The minimum direct gap across films with (11-20) faces and the search for a match

Using PBEsol in VASP, we went through 9 films with (11-20) faces one candidate at a time, looking for one with a minimum direct gap of 1.687 eV, within 0.060 eV. The following table collects the mean nearest-neighbour distance for each candidate, as obtained in earlier calculations.

\begin{tabular}{lrrr}
\hline
candidate & crystal structure & film & mean nearest-neighbour distance (Å) \\
\hline
AlGa4P5(11-20) & R3m & 3.8 Å & 2.2847 \\
Mg3HgTe3S(11-20) & P3m1 & 11.1 Å & 2.6250 \\
MgHgTe2(11-20) & R3m & 6.9 Å & 2.7587 \\
AlGa4Sb5(11-20) & R3m & 8.7 Å & 2.6439 \\
Mg2ZnS3(11-20) & P-3m1 & 5.4 Å & 2.4657 \\
SnPbTeSe(11-20) & R3m & 6.6 Å & 2.7966 \\
In5As4P(11-20) & R3m & 4.3 Å & 2.5595 \\
GaAlP2(11-20) & – & 8 Å, P at the surface & 2.3316 \\
CaLi4MgSi2(11-20) & R3m & 6.7 Å & 2.6201 \\
\hline
\end{tabular}

Earlier results for films with (11-20) faces show that those with a larger mean nearest-neighbour distance mostly have a smaller minimum direct gap, and we use this to guide the choice among them.

For AlGa4Sb5(11-20), the first candidate, we obtain 0.990 eV. The value lies below the target, so we move to GaAlP2(11-20), whose smaller mean nearest-neighbour distance of 2.3316 Å should help. It gives 1.623 eV. A linear estimate from the two latest results points to a mean nearest-neighbour distance around 2.3000 Å, and AlGa4P5(11-20) (2.2847 Å) is the nearest candidate still left. It gives 2.022 eV. None of the candidates left untried has a mean nearest-neighbour distance between 2.2847 Å and 2.3316 Å, which is where the results and the search rule place the crystal we want. We therefore close the search without a match. Of all the crystals computed, GaAlP2(11-20) came nearest, at 1.623 eV.